Target: a density of 3.8 g/cm³, within 0.2 g/cm³. Candidates: 12 crystals that contain lithium. Each is calculated with PET-MAD-S 1.6 in UPET, one at a time.

For each candidate, the mean atomic mass is known in advance. The values are:

\begin{tabular}{lr}
\hline
candidate & mean atomic mass (u) \\
\hline
LiPb (WC type) & 107 \\
Li6WSnS8 (P-42m) & 38 \\
LiMgBi (half-Heusler) & 80 \\
Li2BrF (Pmmn) & 28 \\
Li2HfWSe6 (R3) & 85 \\
Li2AgHF2 (P-3m1) & 27 \\
NaLiGa2Te4 (P-42c) & 85 \\
Li4NbO4 (I4/m) & 21 \\
LiAl2AgTe4 (I-4) & 85 \\
CaLiMg2 (P4/mmm) & 24 \\
LiInS2 (P3m1) & 46 \\
Li4AgI5 (I4/mmm) & 77 \\
\hline
\end{tabular}

The choice is guided by earlier results for crystals that contain lithium. In these, the density is mostly higher where the mean atomic mass is higher.

First candidate: Li6WSnS8. Result: 2.3 g/cm³.

Too low. Next is Li4AgI5, whose mean atomic mass is higher at 77 u. The result is 4.7 g/cm³.

This is too high. A crystal with a lower mean atomic mass is next: LiInS2, with 46 u. It gives 3.4 g/cm³.

The search ends without a match. Based on the results so far and the search rule, the wanted crystal should have a mean atomic mass between 46 u and 77 u. No untried candidate falls in that range. The closest result was for LiInS2, at 3.4 g/cm³.